Which of these 13 crystals that contain selenium reaches a minimum direct gap of 1.989 eV, to within 0.050 eV? To find out, we run MS2 calculations in VASP, one crystal after another. The structures used here were relaxed beforehand with r2SCAN.

For every candidate the mean atomic mass is known in advance, as shown here.

```
candidate    structure  mean atomic mass (u)
YVSe4         I4_1/amd                 75.96
CdSe          wurtzite                 95.69
HgPbSe2         I4/mcm                141.43
Zn6Te4SeS         C222                 84.48
Zn2CdSeS2        I-4m2                 64.38
La2Mn2Se2O3     I4/mmm                 65.96
MgGa2Se4         I-42m                 68.52
GaCuSe2           R-3m                 72.80
Nb2Pd3Se8         Pbam                 87.45
Pb5Te2Se3         R-3m                152.81
Ge3Te2Se         P-3m1                 92.01
Zn2SeS              Cm                 60.45
ZnCd6Te6Se          Cm                113.17
```

Earlier results for crystals that contain selenium show that those with a higher mean atomic mass mostly have a smaller minimum direct gap. This guides which candidate to try next. The first candidate is MgGa2Se4, and its minimum direct gap comes out at 1.657 eV. Since we fell short, the next choice is Zn2SeS, with a lower mean atomic mass of 60.45 u. Its result is 2.022 eV. This is the crystal we were looking for, and the search ends here.